# GaAlSb2 (Cm): finding the biaxial strain in the (001) plane that gives the wanted density

Our target is a density of 4.783 g/cm³ for GaAlSb2 (Cm), within 0.007 g/cm³. We vary the biaxial strain in the (001) plane and calculate each setting with PET-MAD-S 1.6 in UPET. We restrict the search to 0, +0.8, +1.6 and +2.4 %, since the setup allows runs at these settings only.

We start at 0 % and get 4.832 g/cm³. The last run leaves the value too high. It is known that stretching a crystal usually lowers its density. Accordingly, the next run takes +1.6 %, giving 4.739 g/cm³.

By a linear estimate, the target lies at about +0.84 %. The run at +0.8 %, the nearest available setting, gives 4.787 g/cm³. This is within the tolerance, so the search ends.